This section searches for the biaxial strain in the (001) plane that gives ZrTiSi2 (Pmn2_1) an in-plane stress of -3.4 GPa, with a tolerance of 0.7 GPa. All runs use PET-OMat-S, as implemented in UPET. Calculations are available only at -2.4, -1.2, +1.2 and +2.4 %.

The search begins at +1.2 %, with a result of 3.4 GPa. It is known that more stretching needs more tensile stress. With the value so far too high, the search moves to -2.4 %, which yields -7.7 GPa. A straight line through the last two runs reaches the target at about -1.0 %. The nearest available setting is -1.2 %, which gives -3.7 GPa. With this result inside the tolerance, the search is complete after three runs.

The table below lists all runs described above, in the order in which they were performed.

```
strain (%)  in-plane stress (GPa)
1.2                           3.4
-2.4                         -7.7
-1.2                         -3.7
```